Target: lattice parameter a of W3MoTe2S6 (Pm) equal to 5.59 Å within 0.01 Å, varying share of S replaced by Se. Method PET-OMat-S+D3(BJ), code UPET 0.3.1. There are no runs outside 0, 16.7, 50, 83.3 and 100 %, so intermediate settings cannot be checked.

At 50 % the result is 5.68 Å. Too high. With a single point the direction is unknown, so a second run at 100 %: 5.77 Å.

Reversing direction to 16.7 % gives 5.59 Å. That is close enough to 5.59 Å to be within the tolerance, so no further runs are needed.

The full list of runs, in order of execution:

```
share replaced (%),a (Å)
50,5.68
100,5.77
16.7,5.59
```